We seek, among 12 crystals that contain germanium, a crystal whose minimum direct gap equals 3.244 eV to within 0.200 eV, calculating the minimum direct gap of each candidate in turn with VASP 6.6.1 using mBJ. All crystals were first relaxed at the PBEsol level, and these structures were then used throughout. For all candidates the mean atomic mass is available in advance, as the following table shows.

| candidate | mean atomic mass (u) |
|---|---|
| HfSi2GeO8 (I-4m2) | 36.3 |
| Ge6TeSe5 (Cm) | 79.9 |
| Ge3N4 (P31c) | 39.1 |
| ZnGeN2 (P2_1/c) | 41.5 |
| Si5Ge2 (Cm) | 40.8 |
| SiGe2SnO8 (Immm) | 35.0 |
| GeSn5N8 (Pm) | 55.6 |
| SiGe (Pmma) | 50.4 |
| TiGe3O8 (C2/m) | 32.8 |
| HfGeO4 (P2_12_12) | 52.5 |
| Zr2GeO6 (C2) | 39.0 |
| SiGe2SnO8 (C2) | 35.0 |

The choice of candidates was guided by earlier results for crystals that contain germanium, in which a higher mean atomic mass is mostly accompanied by a smaller minimum direct gap.

The search starts with Si5Ge2, for which the calculation gives 1.321 eV. Since the target is undershot, the next candidate is TiGe3O8, whose mean atomic mass is lower at 32.8 u, and it returns 3.342 eV. This crystal is therefore the one that was sought, and the search ended there.